Which of 10 crystals of space group I4/mmm has a volume per atom of 11.91 Å³, within 0.30 Å³? We calculate the volume per atom one candidate at a time with CHGNet 0.3.0 in the chgnet package.

The table lists the mean atomic mass of each candidate, which is already known.

```
candidate  mean atomic mass (u)
MnCd2O4                      49
SrNi2Ge2                     70
K2MgCrF6                     27
ErNi2Si2                     68
FeNi2                        58
Bi2SeO2                     106
Ag3Sn                       111
Bi2TeO2                     116
Bi2SO2                       96
TiGa3                        64
```

The choice of candidates follows earlier results for crystals of space group I4/mmm, in which those with a higher mean atomic mass mostly show a larger volume per atom.

For ErNi2Si2, the first candidate, we get 14.72 Å³. Too high, so we pick MnCd2O4, with a lower mean atomic mass of 49 u, and get 11.92 Å³. This is the crystal we look for, and no further candidates are needed.